This search determined the strain along [100] under uniaxial stress at which the mean nearest-neighbour distance of RuP2 (Pnnm) equalled 2.2726 Å within 0.0010 Å, using LDA in VASP. Calculations could be carried out only at 0, +1, +2 and +3 %.

A first calculation at 0 % yielded 2.2649 Å. The result up to this point was too low. Because stretching a crystal usually moves its atoms apart, the setting was changed to +2 %. This gave 2.2812 Å. The straight line through the two most recent results crossed the target near +0.9 %. At +1 %, the nearest available setting, the result was 2.2729 Å. With this value inside the tolerance, the search was complete after three runs.

A record of all runs, kept in the order in which they were made, follows.

```
strain (%)	mean nearest-neighbour distance (Å)
0	2.2649
2	2.2812
1	2.2729
```